Locating a wanted c-axis thermal expansion coefficient at 300 K among crystals of space group R-3m

This entry searches 13 crystals of space group R-3m for a c-axis thermal expansion coefficient at 300 K of 20.7 ×10⁻⁶/K within 0.8 ×10⁻⁶/K, calculating one candidate at a time by PBEsol in VASP. I list the bulk modulus of each candidate as found in earlier calculations.

<table>
<tr><th>candidate</th><th>bulk modulus (GPa)</th></tr>
<tr><td>CoCuO2</td><td>206.4</td></tr>
<tr><td>RbScSe2</td><td>43.2</td></tr>
<tr><td>ScGaN2</td><td>219.1</td></tr>
<tr><td>Al4C3</td><td>165.5</td></tr>
<tr><td>KBiS2</td><td>42.0</td></tr>
<tr><td>RbYTe2</td><td>29.9</td></tr>
<tr><td>NaScO2</td><td>110.9</td></tr>
<tr><td>MgGeN2</td><td>199.2</td></tr>
<tr><td>NaTiS2</td><td>67.7</td></tr>
<tr><td>TiCrC2</td><td>309.3</td></tr>
<tr><td>MgPbSe2</td><td>59.2</td></tr>
<tr><td>Ca2PI</td><td>36.8</td></tr>
<tr><td>Zr2CO</td><td>216.5</td></tr>
</table>

For crystals of space group R-3m, earlier results show that a smaller c-axis thermal expansion coefficient at 300 K mostly comes with a higher bulk modulus. This guides my choice among the candidates.

1. Beginning with RbScSe2, I get 19.2 ×10⁻⁶/K.
2. That is too low, so I turn to a crystal with a lower bulk modulus: RbYTe2, whose bulk modulus is 29.9 GPa. It gives 22.6 ×10⁻⁶/K.
3. Since the result lies above the target, I choose a candidate with a higher bulk modulus. It is KBiS2 (42.0 GPa), and the result is 20.6 ×10⁻⁶/K.

This crystal fits 20.7 ×10⁻⁶/K, and it ends the search after three runs.